This search looks for the strain along [1-100] under uniaxial stress that brings the minimum direct gap of WSe2 (P6_3/mmc) to 1.919 eV within 0.010 eV. All runs use GFN1-xTB in tblite 0.8.0. Only the settings -1.6, -0.8, 0, +0.8 and +1.6 % were available for the runs.

A first run is made at 0 % and gives 1.971 eV.

A second run at −0.8 % is needed, because the value is too high and one point alone does not show the direction. It gives 2.019 eV.

Linear estimation from the last two runs gives about +0.87 %. At +0.8 %, the closest setting available, the result is 1.915 eV.

Here the target of 1.919 eV is met within the tolerance, after three runs in total.